## The phonon-limited hole mobility at 300 K of AlInAsP (P3m1) as a function of biaxial strain in the (0001) plane: work so far

We want to find the biaxial strain in the (0001) plane at which the phonon-limited hole mobility at 300 K of AlInAsP (P3m1) comes to 205 cm²/(V s), to within 4 cm²/(V s), using PBEsol calculations in Quantum ESPRESSO. For the mobility, the bands were fitted to HSE06 in VASP, and the electron–phonon couplings come from a GGA in Quantum ESPRESSO. The calculations can be done at -0.75, 0, +0.75 and +1.5 % and at no other settings.

Our first calculation was done at 0 %. It gives 188 cm²/(V s). The value is below the target. With only one point we cannot yet see the direction, so the next run was at +1.5 %, giving 130 cm²/(V s). The last two runs define a straight line that crosses the target at about −0.44 %. At −0.75 %, the closest setting we can use, the result is 206 cm²/(V s). That meets the target of 205 cm²/(V s) within the tolerance, which ends the search after three runs.